Locating a chosen elastic constant C33 among crystals of space group R3 that contain sulfur

Among 8 crystals of space group R3 that contain sulfur, we look for one whose elastic constant C33 comes to 120 GPa, allowing 4 GPa. The elastic constant C33 is obtained with PET-OMat-S+D3(BJ) in UPET, candidate by candidate. The table that follows lists the volume per atom of each candidate, taken from earlier calculations.

```json
[
  {"candidate": "AlGa2InS6", "volume per atom (Å³)": 18.8},
  {"candidate": "Sn3Se4S2", "volume per atom (Å³)": 24.7},
  {"candidate": "Sn3SeS5", "volume per atom (Å³)": 23.2},
  {"candidate": "Hf3SeS5", "volume per atom (Å³)": 22.1},
  {"candidate": "Sn3Se5S", "volume per atom (Å³)": 25.3},
  {"candidate": "AlGaIn2S6", "volume per atom (Å³)": 19.7},
  {"candidate": "AlIn3S6", "volume per atom (Å³)": 20.7},
  {"candidate": "Li2ZrSO6", "volume per atom (Å³)": 9.2}
]
```

Within crystals of space group R3 that contain sulfur, earlier results show the elastic constant C33 mostly falling as the volume per atom rises, so that a larger volume per atom points to a lower elastic constant C33. This guides the selection. Calculated first, Sn3Se5S has an elastic constant C33 of 34 GPa. This is too low, so a crystal with a smaller volume per atom comes next: AlGaIn2S6, with 19.7 Å³. It gives 118 GPa. Since this falls within the tolerance, the search is complete and this crystal is the answer.